Runs with PBEsol in CP2K 2026.2 are made on 13 crystals that contain zirconium, one candidate at a time, to find one with an effective hole mass of 1.1 mₑ to within 0.1 mₑ. Before these calculations, all structures were relaxed with PBE.

For each candidate, the band gap from previous calculations is listed below.

| candidate | band gap (eV) |
|---|---|
| PbZrO3 (I4/m) | 2.31 |
| ZrTi2Pb3O9 (Cmm2) | 2.04 |
| Zr5SnN8 (R-3m) | 1.07 |
| ZrHfSn2Pb4O12 (Amm2) | 1.88 |
| SrZrO3 (I4/mcm) | 3.56 |
| ZrTiPb2O6 (P4/mmm) | 2.13 |
| ZrTiPb2O6 (I4/m) | 1.96 |
| ZrHfTiGeO8 (I-4) | 3.17 |
| PbZrO3 (I4/mcm) | 2.02 |
| Ba3ZrSnPbO9 (Amm2) | 0.72 |
| ZrTiSiSnO8 (I-4m2) | 2.40 |
| ZrHfSi2O8 (Pm) | 4.10 |
| Zr3HfS8 (Amm2) | 0.79 |

For crystals that contain zirconium, earlier data show a larger effective hole mass mostly accompanying a larger band gap. That trend informs which candidate comes next.

First up is ZrTiSiSnO8, which gives 3.6 mₑ. As the result is above the target, the next candidate should have a smaller band gap. Ba3ZrSnPbO9, at 0.72 eV, comes out at 1.1 mₑ. This crystal meets the target of 1.1 mₑ, so no further candidates need checking.